Selecting from hafnium-doped crystals that contain carbon by change in volume per atom

Using PBE in Quantum ESPRESSO, we calculate the change in volume per atom of 10 hafnium-doped crystals that contain carbon one by one until a value of 0.623 %, within 0.050 %, is found. The table below lists the distance to the site's neighbours of the candidates, as obtained in earlier calculations.

| candidate | crystal structure | defect | mean distance to neighbours (Å) |
|---|---|---|---|
| Ta3NbC4 | Pm-3m | Hf-doped, cell of 32 atoms | 2.2568 |
| NbWCN | P3m1 | Hf-doped, cell of 36 atoms | 2.2495 |
| Ta2NbSiC2 | I4mm | Hf-doped, cell of 30 atoms | 2.2279 |
| Zr4CN3 | R-3m | Hf-doped, cell of 32 atoms | 2.3048 |
| LaB4C2 | Amm2 | Hf-doped, cell of 28 atoms | 2.9971 |
| ZrTaC2 | R-3m | Hf-doped, cell of 28 atoms | 2.3178 |
| ZrWC | P3m1 | Hf-doped, cell of 27 atoms | 2.2738 |
| NbMoCN | P3m1 | Hf-doped, cell of 36 atoms | 2.2743 |
| TiC | rock salt | Hf-doped, cell of 32 atoms | 2.2276 |
| ZrTiC2 | R-3m | Hf-doped, cell of 28 atoms | 2.2999 |

In hafnium-doped crystals that contain carbon, as earlier results show, those with a larger distance to the site's neighbours mostly have a smaller change in volume per atom. The search is directed accordingly.

For Hf-doped Zr4CN3, the first candidate, the change in volume per atom comes out as −0.239 %. This is too low, so a crystal with a smaller distance to the site's neighbours comes next: Hf-doped TiC, whose distance to the site's neighbours is 2.2276 Å. It gives 1.647 %. A straight line through the last two results puts the target at a distance to the site's neighbours of about 2.2695 Å. Of the crystals left, Hf-doped ZrWC comes nearest, with 2.2738 Å, and gives −0.241 %. A linear estimate from the last two results places the target near a distance to the site's neighbours of 2.2527 Å. The closest remaining candidate is Hf-doped NbWCN (2.2495 Å), which yields 0.857 %. Because this is too high, the search moves to Hf-doped Ta3NbC4, a crystal with a larger distance to the site's neighbours of 2.2568 Å. Its result is 0.633 %. No further crystals need to be examined, since this one meets the target within the tolerance.